# Selection of a crystal with a given band gap from crystals that contain cadmium

The task is to find, among 13 crystals that contain cadmium, one whose band gap equals 1.473 eV within 0.060 eV. Each candidate is calculated in turn with VASP at the PBEsol level. The candidates are listed below together with their known mean atomic mass.

```
candidate          mean atomic mass (u)
Cd4TeSe2S (Pmmm)                  95.91
MgAlGa3CdS8 (R3m)                 44.95
MgCdSe2 (Pmc2_1)                  73.66
AlCdAuS4 (R3m)                    66.37
Cd2SiO4 (spinel)                  45.27
HfCdFe2Re2 (Pm)                  129.17
Cr2CdS4 (spinel)                  49.23
ZnCdHg2S4 (P3m1)                  88.40
ZnCd7S8 (P3m1)                    69.30
Mg2Cd3Ag3 (P-6m2)                 88.68
La2Mg5Cd3 (C222)                  73.66
Ca2AlCd2As (P-6)                  67.81
Mg3CdS4 (P-43m)                   39.20
```

The choice is guided by earlier results for crystals that contain cadmium, in which the band gap is mostly smaller where the mean atomic mass is higher.

The first crystal calculated is AlCdAuS4, with a band gap of 0.000 eV. Too low a value calls for a lower mean atomic mass, and MgAlGa3CdS8, with 44.95 u, is calculated next, yielding 1.454 eV. MgAlGa3CdS8 meets the target with 1.454 eV, after two runs.